# Solution: a crystal among crystals of space group R3m with a set band gap

Which of 9 crystals of space group R3m has a band gap of 3.48 eV, within 0.10 eV? The band gap is calculated with r2SCAN+D3(BJ) in VASP, one candidate at a time. The crystal structures were relaxed beforehand with PBEsol.

Each candidate's mean atomic mass is already available, as the table shows.

| candidate | mean atomic mass (u) |
|---|---|
| Ga2SbP | 73 |
| GaInSbN | 80 |
| Na2Li2TeSe | 44 |
| Al2SbP | 52 |
| Al6GaN7 | 24 |
| ZnHgSe2 | 106 |
| AlIn3N4 | 53 |
| In2SbP | 96 |
| GaSbAsN | 70 |

The choice is guided by earlier results for crystals of space group R3m, in which a higher mean atomic mass mostly comes with a smaller band gap.

Our first choice is In2SbP, and its band gap is 0.00 eV. To bring the value up, we pick a crystal whose mean atomic mass is lower: Al6GaN7, at 24 u. The result is 3.42 eV. This is the crystal we were looking for, so the search ends here.